The question is which biaxial strain in the (001) plane gives ZrTiW2C4 (C2/m) a volume per atom of 10.92 Å³, with a tolerance of 0.02 Å³. Runs with r2SCAN in VASP 6.6.1 settle it. The calculations cover only the settings 0, +0.8, +1.6 and +2.4 %.

The search opens with a run at +0.8 %. It yields 11.05 Å³.

The value so far is too high. Since stretching a crystal usually gives it more volume, the next run moves to 0 %, which gives 10.93 Å³. With this value inside the tolerance, the search stops. It takes two runs in all.